This work finds, by CHGNet 0.3.0 calculations with the chgnet package, the biaxial strain in the (11-20) plane for which the density of Ni (hcp) equals 9.15 g/cm³ to within 0.01 g/cm³. The accessible settings are limited to -2.4, -1.6, -0.8 and 0 %.

The first run, at −1.6 %, gives 9.18 g/cm³. Physical reasoning sets the next step: stretching a crystal usually lowers its density. As the value is too high, the search continues at −0.8 % and obtains 9.15 g/cm³. The result agrees with the target of 9.15 g/cm³ within the tolerance, and the search is complete.